Which share of Ga replaced by In brings the Debye temperature of GaCuO2 (R-3m) to 383.7 K, within 7.0 K? The answer is sought with PET-OMAD-S in UPET. Calculations are available only at the following settings: 0, 33.3, 66.7 and 100 %.

Starting at 0 %, the run gives 448.2 K. Starting at an extreme setting gave a value above the target. The remaining candidates therefore all lie on one side, and 33.3 % is tried next. The result is 424.8 K.

The last two runs, joined by a straight line, point to about 92 %. The run at 100 %, the nearest setting, gives 315.8 K. Drawing a straight line through the last two results puts the target near 58 %. At the nearest setting, 66.7 %, the result is 383.4 K. The result is close enough to the target of 383.7 K, and the search stops here.